Question: at which thickness of a film with (110) faces does the electron affinity of GaAs (zinc blende) reach 3.87 eV, within 0.02 eV? Calculations with PBE in VASP 6.6.1 answer it. Settings are limited to 4.1, 8.2, 12.2 and 16.3 Å.

The first run, at 16.3 Å, gives 4.17 eV. Because the first run already sits at the end of the available range and its result is too high, the search continues on the one remaining side with 8.2 Å, which yields 3.88 eV. With this result inside the tolerance, the search is complete.